### Biaxial strain in the (001) plane needed for a given volume per atom in ZrNb2N3 (Immm)

Target: a volume per atom of 10.80 Å³ ± 0.02 Å³ for ZrNb2N3 (Immm). Setting varied: biaxial strain in the (001) plane. Method: PBEsol, run in VASP. Runs are possible only at the following settings: -2, -1, 0, +1 and +2 %.

At 0 % the first run gives 10.92 Å³. The result so far is too high. As stretching a crystal usually gives it more volume, the search moves to −2 %, which yields 10.69 Å³. A straight line through the last two runs reaches the target at about −1.0 %. The nearest available setting is −1 %, which gives 10.80 Å³. This lies within the tolerance of the target, so no further run is needed. Total: three runs.